### Crystals of two elements: selection by band gap

Target: a band gap of 0.9 eV, within 0.1 eV. Candidates: 9 crystals of two elements. Each is calculated in turn with HSE03, using VASP. Before these calculations, each structure was relaxed with PBE+D3(BJ). The mean atomic mass of each candidate is already known:

```
candidate        mean atomic mass (u)
TiCl4 (P2/c)                       38
SbTe (P6_3/mmc)                   125
YCl3 (C2/m)                        49
InSe (R3m)                         97
Bi2O3 (Pccn)                       93
Bi2S3 (R-3m)                      103
HfSe2 (Pa-3)                      112
CdI2 (R-3m)                       122
Sb10Se3 (R-3m)                    112
```

The choice uses a trend from earlier results for crystals of two elements: where the mean atomic mass is higher, the band gap is mostly smaller.

For HfSe2, the first candidate, the band gap is 0.4 eV.

Too low, so next a crystal with a lower mean atomic mass: Bi2S3, at 103 u. It gives 0.9 eV.

The search is over: this is the crystal sought. Total: two runs.